The task is to find one of 17 crystals that contain zirconium whose maximum zone-centre phonon frequency without LO shift is 237.7 cm⁻¹, within 20.0 cm⁻¹. The maximum zone-centre phonon frequency without LO shift is obtained from calculations with PET-OMAD-S in UPET, made for a single candidate at a time. For each of the candidates, the volume per atom has been determined in previous calculations. The values are as follows.

| candidate | volume per atom (Å³) |
|---|---|
| Zr2Ti2NbN5 (Immm) | 10.588 |
| ZrSi (Pnma) | 17.287 |
| ZrHfSe4 (P-4m2) | 23.206 |
| Zr3WSi5Ge3 (P2) | 15.929 |
| ZrTiPd2Si4 (Pm) | 15.377 |
| Zr3Ti3C2N4 (Pmm2) | 10.843 |
| Zr2NbC2N (P-3m1) | 11.811 |
| ZrCoBi (half-Heusler) | 19.268 |
| Zr2Si4Ge3C3 (P3m1) | 17.409 |
| Zr2HfNbSi4 (Pmmm) | 16.869 |
| ZrNbSiGe (Pmmm) | 17.020 |
| ZrSe2 (fluorite) | 22.866 |
| ZrHfO4 (I4_1/a) | 10.978 |
| ZrIrSi3 (I4mm) | 15.805 |
| ZrHfSi2 (Pmmm) | 17.318 |
| Zr2MoC2N (P3m1) | 11.541 |
| ZrTaN2 (Pmma) | 11.009 |

Earlier results for crystals that contain zirconium show that those with a larger volume per atom mostly have a lower maximum zone-centre phonon frequency without LO shift. This guides the choice among the candidates.

Taking ZrNbSiGe as the first candidate, we obtain a maximum zone-centre phonon frequency without LO shift of 349.2 cm⁻¹.

To bring the result down, a crystal with a larger volume per atom is chosen, namely ZrCoBi at 19.268 Å³, and it yields 219.9 cm⁻¹.

The value lies within the tolerance, so this is the crystal the search was meant to find.